## Finding the pressure that sets the volume per atom of SnSiO4 (P2)

This search looks for the pressure at which SnSiO4 (P2) has a volume per atom of 13.82 Å³, within 0.20 Å³. Each run uses MACE-MPA-0 in MACE 0.3.16. Runs are available only at 0, 1.5, 3 and 6 GPa.

The first run, at 0 GPa, gives 14.80 Å³. So far the result is too high. Because pressure lowers the volume per atom, the search moved to 1.5 GPa. That run gave 14.18 Å³. The last two runs, joined by a straight line, point to about 2.4 GPa. The next run is at 3 GPa, the nearest setting. It gives 13.69 Å³. The search finished after three runs. The last result is within the tolerance.